This entry searches 11 crystals that contain tungsten for a formation energy of -1.88 eV/atom. A deviation of 0.08 eV/atom is accepted. Each candidate is calculated in turn with AM05 in SIESTA.

Each candidate has a mean nearest-neighbour distance from earlier calculations. These values are collected in the table.

| candidate | structure | mean nearest-neighbour distance (Å) |
|---|---|---|
| WO2 | rutile | 1.9694 |
| W2MoN3 | P3m1 | 1.9826 |
| WSi2 | fluorite | 2.5236 |
| Ta3Ru2W | P4/mmm | 2.7215 |
| WMoN2 | P6_3/mmc | 2.1486 |
| TiNb5W2C4 | Pm | 2.1375 |
| WSiGe | I4mm | 2.6343 |
| NbWO4 | Cmmm | 1.9934 |
| Nb3VWC5 | R3m | 2.1702 |
| WMoN2 | Pmm2 | 2.1611 |
| WMo3 | P2/m | 2.7142 |

For crystals that contain tungsten, the mean nearest-neighbour distance and the formation energy tend to rise together. A larger mean nearest-neighbour distance usually means a higher formation energy. The search uses this pattern.

1. The first candidate is WSi2. Its formation energy comes out as 0.50 eV/atom.
2. This is above the target. The next candidate should have a smaller mean nearest-neighbour distance. The choice is WO2 (1.9694 Å), which gives -1.89 eV/atom.

This crystal is the one that was looked for.